Searching crystals that contain germanium for a given minimum direct gap

We're looking among 15 crystals that contain germanium for one with a minimum direct gap of 0.7 eV, to within 0.1 eV. We work through them one by one, using HSE06 in VASP 6.6.1. The atomic positions and cells were relaxed with PBE first.

Here's the mean atomic mass of each candidate, which we already know:

| candidate | structure | mean atomic mass (u) |
|---|---|---|
| Ca3GeS | Pm-3m | 44.98 |
| Mg2GeSe3 | P-3m1 | 59.69 |
| SiGe4SnN8 | C2/m | 39.24 |
| SiGe | Imm2 | 50.36 |
| ZrGeO4 | Cmmm | 37.98 |
| Sc2GeTe3Se | Imm2 | 89.19 |
| GeC2O6 | C222 | 21.41 |
| Si7Ge | Cmm2 | 33.65 |
| SiGe7Sn2C10 | C2 | 44.70 |
| GeSiC2 | P-4m2 | 31.18 |
| Ge4SN4O | Cm | 39.46 |
| TiGeO4 | P-42_1m | 30.75 |
| SiGe7 | Amm2 | 67.06 |
| Si5Ge3 | Cmm2 | 44.79 |
| Si5GeSn2 | Cmm2 | 56.31 |

In crystals that contain germanium, the trend from earlier results is that the minimum direct gap is mostly smaller where the mean atomic mass is higher. We'll let that guide the choice.

We start with SiGe7Sn2C10, and its minimum direct gap comes out at 2.2 eV.

Since the result is above the target, we pick Mg2GeSe3 with its higher mean atomic mass of 59.69 u. That gives 1.8 eV.

Too high. Next is SiGe7, whose mean atomic mass is higher at 67.06 u, and it gives 0.7 eV.

This crystal fits, and the search ends after three runs.